The share of Mg replaced by In needed for a set lattice parameter b of Mg6CuSb (Amm2)

Search over share of Mg replaced by In for Mg6CuSb (Amm2), target lattice parameter b 6.1952 Å within 0.0040 Å, using PBEsol in the unnamed plane-wave code. Settings other than 0, 2.08, 4.17 and 8.33 % cannot be run.

First run at 2.08 %: 6.1178 Å. Too low, and the direction is not yet known, so a second run at 0 %: 6.1049 Å. The last step moved away from the target, so 8.33 %, on the other side, is tried. It gives 6.1944 Å. This lies within tolerance. No further runs are needed.